At which biaxial strain in the (001) plane does the volume per atom of NbAlPb2O6 (P4/mmm) come to 12.588 Å³, within 0.030 Å³? We answer this with calculations using PBE in VASP. The settings available for the runs were -1, 0, +1 and +2 %, and no others.

At -1 %, the first calculation gives 12.388 Å³.
The value so far is too low. Since stretching a crystal usually gives it more volume, the next setting should lie on the side that corrects this, so we try +1 %, which gives 12.673 Å³.
A straight line through the last two runs reaches the target at about +0.4 %. The nearest available setting is 0 %, which gives 12.527 Å³.
The search ends without a match. The target of 12.588 Å³ falls between the results for the neighbouring settings 0 % and +1 %, but both miss it by more than the tolerance. Of the two, 0 % comes closest with 12.527 Å³, and a straight line between them meets the target at about +0.4 %.